The objective was a formation energy of -2.6437 eV/atom, within 0.1000 eV/atom, from one of 14 crystals that contain niobium. Candidates were calculated one after another in VASP with LAK.

Previously calculated mean nearest-neighbour distances of the candidates are listed below.

```
candidate          mean nearest-neighbour distance (Å)
ScNbPb2O6 (Amm2)                                 2.057
Ta3NbC4 (Cmmm)                                   2.240
TaNb2VN4 (Pmm2)                                  2.190
NbVN2 (Pmm2)                                     2.156
LaNbO4 (P-4m2)                                   2.181
NbGe2 (P6_222)                                   2.701
ZrNb3Si4 (Pm)                                    2.541
TiNbCN (P4/mmm)                                  2.212
NbAlO4 (P-4m2)                                   1.919
ScNbSi2O8 (I-4m2)                                1.701
TiNbSi4 (Amm2)                                   2.511
TaNbSi2 (Pmmm)                                   2.606
NbWSi3Ge (Cm)                                    2.647
NbPtMo2 (P4/mmm)                                 2.770
```

Previous results for crystals that contain niobium had shown that a larger mean nearest-neighbour distance was mostly accompanied by a higher formation energy, and the next pick was based on this.

The initial candidate, ZrNb3Si4, yielded a formation energy of -0.6359 eV/atom.

To bring the value down, a smaller mean nearest-neighbour distance was needed. ScNbPb2O6, at 2.057 Å, was calculated and returned -2.6103 eV/atom.

This crystal fulfilled the target, -2.6437 eV/atom, and the search ended after two runs.